Screening crystals that contain tin by band gap

Among 14 crystals that contain tin, one with a band gap of 0.73 eV, within 0.10 eV, is wanted. The calculations are done with PBE in GPAW 26.7.0, candidate by candidate. The volume per atom of each candidate is known from earlier calculations and is listed below.

| candidate | structure | volume per atom (Å³) |
|---|---|---|
| Ti2SnPb3O9 | P4/mmm | 12.99 |
| YGeSn | Cmcm | 23.90 |
| Sr2SnPbO6 | C2/m | 14.51 |
| Tl2SnF6 | P-3m1 | 18.23 |
| Si5GeSn2 | Cmm2 | 24.31 |
| TiPtSn | half-Heusler | 20.10 |
| Si2SnO6 | C2 | 14.85 |
| CaMg7Sn4 | P-43m | 27.43 |
| InCo3SnS2 | R-3m | 15.81 |
| Cu3Ag3Sn2 | Amm2 | 17.18 |
| Sr2SnSbP2 | P4mm | 29.12 |
| Rb2Sn2O5 | P4/mmm | 16.83 |
| Zn4SiSnO8 | P2/m | 10.69 |
| Sn3Se2S | P-3m1 | 26.73 |

Earlier results for crystals that contain tin show that those with a larger volume per atom mostly have a smaller band gap. We use this to guide the choice of the next candidate.

A first calculation for Si5GeSn2 gives 0.15 eV. The value lies below the target. We therefore choose a crystal with a smaller volume per atom, namely TiPtSn (20.10 Å³), which gives 0.78 eV. This crystal is the one we were looking for, so the search ends after two runs.